Using PET-OMAD-S in UPET 0.3.1, we calculate the strain normal to the plane of TaNb3VN5 (Cm) at several settings of the biaxial strain in the (001) plane, looking for the one that gives 0.647 % within 0.100 %. Runs are available at -2, -1, +1 and +2 % and at no other settings.

Starting at −2 %, the calculation returns 1.286 %. It helps to recall that a crystal that is stretched in a plane usually gets thinner across it. With the value too high, this points us toward −1 %, which gives 0.643 %. This lies within the tolerance, so we are done. For the exact value of 0.647 %, interpolation between the runs suggests about −1.01 %.